Goal: the biaxial strain in the (111) plane at which the mean nearest-neighbour distance of BaZrO3 (cubic perovskite) reaches 2.271 Å, within 0.002 Å. Calculations with PBEsol in GPAW answer this. Runs are possible only at -2, -1, 0, +1 and +2 %.

We start at 0 % and obtain 2.263 Å. It is known that stretching a crystal usually moves its atoms apart. With the value too low, the next setting is +1 %, and it gives 2.270 Å. This is within tolerance of the target, so the search ends.